Sought here is the biaxial strain in the (010) plane that gives VCu3Se2S2 (Cmm2) a density of 4.543 g/cm³ within 0.010 g/cm³. The values come from PBE in SIESTA 5.4.2. Runs are possible only at -2.4, -1.2, 0, +1.2 and +2.4 %.

At 0 %, the first run gives 4.433 g/cm³. The value so far is too low. Since stretching a crystal usually lowers its density, the next run moves to −1.2 %, which gives 4.502 g/cm³. Drawing a straight line through the last two points puts the target near −1.9 %, so −2.4 % comes next and gives 4.574 g/cm³. Neither −2.4 % nor −1.2 % hits the target of 4.543 g/cm³ within the tolerance, although the two neighbouring settings bracket it. With 4.574 g/cm³, −2.4 % comes closest. On a straight line between their results, the target falls at about −1.9 %.